Search over pressure for a given elastic constant C44 of WSi2 (I4/mmm)

Using VASP 6.6.1 with PBEsol, a series of runs is made to locate the pressure at which the elastic constant C44 of WSi2 (I4/mmm) matches 216.90 GPa to within 1.00 GPa. Only the settings 0, 2.5, 5 and 10 GPa are available for these runs.

Run one is made at 0 GPa and gives 210.89 GPa.

The first run was made at one end of the range of settings, and its value came out too low. Only settings on one side of it therefore remain, so 2.5 GPa was run next, giving 216.95 GPa.

The result is within tolerance, which concludes the search.

An interpolation between runs places the exact value of 216.90 GPa at around 2.48 GPa.